This section concerns the strain along [001] under uniaxial stress needed for the band gap of BaP2H4O4 (Ccce) to reach 5.478 eV, within a tolerance of 0.004 eV. I ran r2SCAN+D4 calculations in VASP at successive settings. All calculations start from structures that I relaxed previously with r2SCAN+D3(BJ). Calculations can be carried out only at the following settings: -1, -0.5, 0, +0.5 and +1 %.

I began at 0 % and obtained 5.527 eV. With the result above the target and no direction yet known, I tried +1 % next, which gave 5.481 eV. The result agrees with the target within the tolerance, and the search was complete after two runs.